The question for Ba2ScTaO6 (Pmm2) is at which strain along [100] under uniaxial stress its volume per atom reaches 14.650 Å³, within 0.020 Å³. We are answering it with PBE calculations in CP2K. For now, the set of settings we can run is limited to -3, -1.5, 0, +1.5 and +3 %.

First up is the run at 0 %, which gives 14.439 Å³. So far the result is too low. Since stretching a crystal usually gives it more volume, we moved to +1.5 % next, and that gave 14.538 Å³. From the last two points, a straight line hits the target at roughly +3.2 %. The closest setting on offer is +3 %, with a result of 14.641 Å³. That result falls inside the tolerance, which completes the search.